The question here is which of 12 crystals that contain oxygen has a maximum zone-centre phonon frequency without LO shift of 610 cm⁻¹, within 8 cm⁻¹. The maximum zone-centre phonon frequency without LO shift is calculated with SOGGA in VASP 6.6.1, for one candidate at a time. For each of the candidates, the mean nearest-neighbour distance has been determined in previous calculations. The values are as follows.

\begin{tabular}{lrr}
\hline
candidate & structure & mean nearest-neighbour distance (Å) \\
\hline
CdCoO2 & P4/nmm & 2.0541 \\
SrTiO3 & R-3 & 1.9991 \\
LaScO3 & P-6m2 & 2.2059 \\
RbTaO3 & cubic perovskite & 2.1770 \\
Cu2O & Pn-3m & 1.8269 \\
GeO2 & rutile & 1.8821 \\
LiNbO2 & P6\_3/mmc & 2.1032 \\
BaTiO3 & R-3 & 2.0449 \\
TaAgO3 & cubic perovskite & 2.1376 \\
MgTiO3 & R-3 & 1.8993 \\
LaLuO3 & P-6m2 & 2.2848 \\
BaTiO3 & P4mm & 2.0891 \\
\hline
\end{tabular}

Earlier results for crystals that contain oxygen show that those with a larger mean nearest-neighbour distance mostly have a lower maximum zone-centre phonon frequency without LO shift. This guides the choice among the candidates.

The search starts with BaTiO3 (R-3), and the result is 683 cm⁻¹.

As the last result is too high, we move to RbTaO3, whose mean nearest-neighbour distance is larger at 2.1770 Å, and obtain 490 cm⁻¹.

A straight line through the last two results puts the target at a mean nearest-neighbour distance of about 2.0949 Å. Of the candidates left, BaTiO3 (P4mm) comes nearest, with 2.0891 Å, and it gives 504 cm⁻¹.

Being too low, this points towards a smaller mean nearest-neighbour distance. The candidate CdCoO2, with a mean nearest-neighbour distance of 2.0541 Å, gives 527 cm⁻¹.

With the value of 683 cm⁻¹ for BaTiO3 (R-3) as the nearest result, the search has reached its end. What has been computed so far, read together with the rule that shaped the search, requires a mean nearest-neighbour distance between 2.0449 Å and 2.0541 Å. Among the candidates still untried, none has a mean nearest-neighbour distance in that range.